The task is to pick out, among 10 sheets that contain vanadium, one with a maximum atomic spin moment of 0.74 μB, within 0.06 μB. Each candidate is calculated in turn with rev-vdW-DF2 in VASP 6.6.1. Previous calculations supply the starting point here, namely the density of states near the Fermi level of each candidate:

```
candidate          form  DOS within 0.2 eV of the Fermi level (states/eV per atom)
HfVTe4         2 layers                                                       0.53
VFe2Se4    single layer                                                       0.65
HfVTe2S2       2 layers                                                       0.63
VSnSe2S2       2 layers                                                       0.45
VFeBr6     single layer                                                       1.55
VClO           2 layers                                                       0.78
VS2            2 layers                                                       0.49
VCl3           2 layers                                                       0.97
VSnSe4         2 layers                                                       0.44
HfVSe4     single layer                                                       0.46
```

In earlier calculations on sheets that contain vanadium, a higher density of states near the Fermi level has mostly been accompanied by a larger maximum atomic spin moment, which gives the search a sensible direction. First in line is HfVTe4, with a calculated maximum atomic spin moment of 1.43 μB. Being too high, the result points towards a lower density of states near the Fermi level, so VSnSe4 is tried next. Its density of states near the Fermi level is 0.44 states/eV per atom, and it yields 0.36 μB. Drawing a straight line through the two latest results suggests a density of states near the Fermi level of roughly 0.47 states/eV per atom. The nearest remaining candidate is HfVSe4, at 0.46 states/eV per atom, which yields 1.20 μB. The value lies above the target. A lower density of states near the Fermi level is needed, and VSnSe2S2, with 0.45 states/eV per atom, gives 0.79 μB. This is within the tolerance of the target value, so this crystal is the answer.